# Screening crystals of three elements for a target minimum optical phonon frequency

Out of 12 crystals of three elements, we want the one with a minimum optical phonon frequency of 68.0 cm⁻¹, within 3.0 cm⁻¹. Calculations use LDA in CP2K 2026.2 and treat one candidate at a time. Earlier calculations give the volume per atom of each candidate, as listed in the table below.

```
candidate  structure  volume per atom (Å³)
In2PBr           R3m                 30.46
Si5Ge3Sn2        R3m                 22.46
Ti3MoSi4        Pmmm                 13.82
ZrSiC2          P3m1                 12.83
Ga4Te3Se          Pm                 27.96
HgCdTe2         P3m1                 33.77
Al2AsP         I-42d                 21.12
GaAl3As4       P-4m2                 22.30
Si3Ge3N8          R3                 10.13
AlCuTe2         P3m1                 26.64
Al4SbAs3          Cm                 23.75
ZnGeTe2         R-3m                 23.73
```

For crystals of three elements, earlier results suggest a simple rule: a larger volume per atom usually means a lower minimum optical phonon frequency. We let this rule steer the search. Starting with AlCuTe2, we find a minimum optical phonon frequency of 34.6 cm⁻¹. As the value falls short of the target, the next candidate is chosen with a smaller volume per atom. This is Al2AsP (21.12 Å³), which yields 110.2 cm⁻¹. A straight line through the last two results puts the target at a volume per atom of about 24.20 Å³. Of the crystals left, Al4SbAs3 comes nearest (23.75 Å³), and it gives 61.7 cm⁻¹. Drawing a straight line through the last two results, we expect the target at a volume per atom of roughly 23.41 Å³. We take ZnGeTe2 (23.73 Å³) and obtain 44.5 cm⁻¹. For ZnGeTe2 the rule of thumb fails, since its result lies further from the target. Other factors besides the volume per atom matter, and the search continues. As the value falls short of the target, the next candidate is chosen with a smaller volume per atom. This is GaAl3As4 (22.30 Å³), which yields 69.5 cm⁻¹. The search ends here, since this is the crystal we wanted.